## Biaxial strain in the (0001) plane and the density of states near the Fermi level of MoP (WC type)

For MoP (WC type), we look for the biaxial strain in the (0001) plane at which the density of states near the Fermi level equals 0.40 states/eV per atom within a tolerance of 0.01 states/eV per atom. The answer is found by running PBEsol calculations in CP2K 2026.2 at several settings. The settings available for runs are 0, +1.2, +2.4 and +3.6 %, and each run uses exactly one of them.

Starting at 0 %, the value obtained is 0.38 states/eV per atom. The search began at one end of the settings, where the result turned out too low. Only one direction was left open after that, and the following run, at +1.2 %, gave 0.41 states/eV per atom. This meets the target of 0.40 states/eV per atom within the tolerance, and the search stopped after two runs in total. By interpolation between the calculated points, the value would be exactly 0.40 states/eV per atom at about +0.80 %.